# Identifying a crystal with a prescribed band gap among crystals of three elements

Among 10 crystals of three elements, one with a band gap of 0.90 eV within 0.04 eV is sought. Candidates are calculated one after the other with optB86b-vdW using VASP. The calculations were performed on crystal structures that had first been relaxed with r2SCAN+rVV10.

The following table lists the known mean atomic mass of each candidate.

| candidate | structure | mean atomic mass (u) |
|---|---|---|
| ZnSeO4 | I4_1/a | 34.72 |
| Ge7SnSe8 | Cm | 78.68 |
| ZrTaTe4 | P2/m | 130.43 |
| TaPtTe4 | P2/m | 147.74 |
| WMo3S8 | Pmm2 | 60.68 |
| Sn2TeSe | P2_1/m | 111.00 |
| TaSnTe4 | P2/m | 135.01 |
| PbBi2Te4 | R-3m | 162.22 |
| Ag2WSe4 | I-42m | 102.21 |
| Sn3Se3S | P2_1/m | 89.30 |

As earlier results for crystals of three elements show, those with a higher mean atomic mass mostly have a smaller band gap, and this relationship informs the order in which candidates are examined. For TaSnTe4, the first crystal considered, the band gap comes out as 0.00 eV. The result is below the target, which points to a crystal with a lower mean atomic mass. For Sn3Se3S, with a mean atomic mass of 89.30 u, the value obtained is 0.00 eV. Since the result falls short of the target, the next candidate is chosen with a lower mean atomic mass. This is ZnSeO4, with a mean atomic mass of 34.72 u, and its calculation yields 2.29 eV. The straight line defined by the last two results reaches the target at a mean atomic mass of approximately 67.85 u. The next calculation is therefore made for WMo3S8, whose mean atomic mass of 60.68 u is closest, and gives 0.90 eV. The result matches the target of 0.90 eV within the tolerance, so this crystal is identified as the one sought.